Which of 10 crystals of three elements has a band gap of 1.2 eV, within 0.1 eV? Candidates are calculated one by one with PBEsol+D3(BJ) in GPAW 26.7.0. All structures were relaxed with PBEsol before these calculations.

Candidates with their known mean atomic mass:

```
candidate	structure	mean atomic mass (u)
GaIn4As5	Cm	90.36
GeSnO4	Cmmm	42.56
AlGa3O6	Cm	33.21
NaLiS2	P6_3/mmc	23.51
IClO	R-3	59.45
B2SbP	P-4m2	43.59
AgBiS2	R-3m	95.24
K2CuP	Cmcm	43.18
TlAgSe2	R3m	117.55
AgAuTe	Cmcm	144.15
```

The choice follows a trend seen before in crystals of three elements. A higher mean atomic mass there mostly means a smaller band gap. Starting with IClO, the band gap comes out as 1.0 eV. Result too low. Next candidate B2SbP, mean atomic mass 43.59 u, lower than before. Result 0.5 eV. B2SbP breaks the rule of thumb. Other factors besides mean atomic mass matter here. Result too low. Next candidate NaLiS2, mean atomic mass 23.51 u, lower than before. Result 1.2 eV. Target met. This crystal ends the search after three runs.